Sought is the one among 11 crystals that contain zirconium whose volume per atom equals 22.25 Å³ within 0.40 Å³. Each candidate is calculated in turn with rev-vdW-DF2 using Quantum ESPRESSO 7.5.

Already available for all candidates is the mean atomic mass, listed here.

```
candidate   structure  mean atomic mass (u)
Zr3TiSe8        P-3m1                    79
ZrHf2Se5S          Cm                    97
ZrTiS4          P-3m1                    45
ZrO2         fluorite                    41
ZrPtSe2S2        P3m1                    85
ZrHfTe2Se2       P2/m                   114
ZrHfSe3S           Cm                    90
ZrS2        CdI2 type                    52
ZrHfS4           C2/m                    66
ZrSiC2            R3m                    36
ZrS2         fluorite                    52
```

Since earlier results for crystals that contain zirconium show a larger volume per atom mostly where the mean atomic mass is higher, the candidates are chosen with this in mind. A first calculation, for ZrSiC2, yields a volume per atom of 14.05 Å³. The next candidate, Zr3TiSe8, has a higher mean atomic mass (79 u), as the last result was too low. It gives 24.30 Å³. Linear estimate from the last two results: a mean atomic mass of about 70 u. Nearest among those left is ZrHfS4 with 66 u. Its result is 22.28 Å³. This is the crystal that was looked for, and the search ends here.